Which of 13 crystals that contain bismuth has a band gap of 1.262 eV, within 0.100 eV? We calculate the band gap with r2SCAN in GPAW 26.7.0, one candidate at a time. Each candidate comes with a known mean atomic mass, listed here.

```
candidate           mean atomic mass (u)
Sn2Bi2O7 (Fd-3m)                   69.76
Tl2AgBiCl6 (Fm-3m)                 93.83
InBi (rock salt)                  161.90
InBi (C2/m)                       161.90
Bi2SeSI2 (Pmc2_1)                 130.47
Zn3Bi (I4/mmm)                    101.28
Y2Mg3Bi4 (P-43m)                  120.74
KSn2BiO6 (P4/mmm)                  58.15
KHf2BiO6 (Pmm2)                    70.11
CsMgBiH6 (P3m1)                    41.36
TaBiO4 (P-4m2)                     75.65
Cd2Ge2Bi2AsP (P1)                 111.74
Bi2SbTe3 (P-3m1)                  153.75
```

The choice of the next candidate follows a trend seen in earlier results for crystals that contain bismuth: a higher mean atomic mass mostly comes with a smaller band gap. For Sn2Bi2O7, our first candidate, the calculation yields 3.106 eV. We are above the target and move to Y2Mg3Bi4, whose mean atomic mass of 120.74 u is higher. This gives 1.237 eV. The search ends with Y2Mg3Bi4, whose value of 1.237 eV matches the target.